# The pressure at which GaB2PN2 (P3m1) attains a prescribed band gap

We determine the pressure for which the band gap of GaB2PN2 (P3m1) comes to 0.62 eV, within 0.01 eV, by a sequence of calculations with PBEsol in VASP. At settings other than 0, 4, 8, 12 and 16 GPa, no runs could be done.

The calculation at 16 GPa serves as a starting point and gives 0.36 eV. Since the search began at an end of the range and the result there is too low, only one side of the range is left to examine. The calculation at 8 GPa gives 0.48 eV. A linear estimate from the last two results places the target near -1.3 GPa. The run is made at 0 GPa, the closest available setting, and yields 0.62 eV. The deviation from the target is now within the tolerance, and the search is concluded.